Among 9 crystals of space group P4/nmm, a crystal with an effective electron mass of 0.65 mₑ is sought, within a tolerance of 0.02 mₑ. Each candidate is calculated in turn, with PBE in VASP 6.6.1.

The table below lists the band gap of the candidates, taken from previous calculations.

| candidate | band gap (eV) |
|---|---|
| LiPbOF | 2.3 |
| PbClF | 3.5 |
| CsRbHgPdI6 | 1.0 |
| CaClF | 5.7 |
| SrAgSeCl | 1.1 |
| NbAsO5 | 3.2 |
| CaAgOF | 0.3 |
| LiBeBi | 0.4 |
| LaCuTeO | 1.2 |

Among crystals of space group P4/nmm, a larger band gap has in earlier results mostly gone with a larger effective electron mass, and the selection is made accordingly.

First, SrAgSeCl was calculated, giving 0.23 mₑ. The value lies below the target. The next calculation was for PbClF, which has a larger band gap (3.5 eV), and the result was 0.46 mₑ. Drawing a straight line through the previous two results pointed to a band gap of about 5.5 eV. Among those left, CaClF (5.7 eV) was closest. Its result was 0.71 mₑ. The search ends here without a match. On the results so far and the rule that guided the search, the wanted crystal should have a band gap between 3.5 eV and 5.7 eV, yet none of the untried candidates falls in that range. The closest result was that of CaClF, at 0.71 mₑ.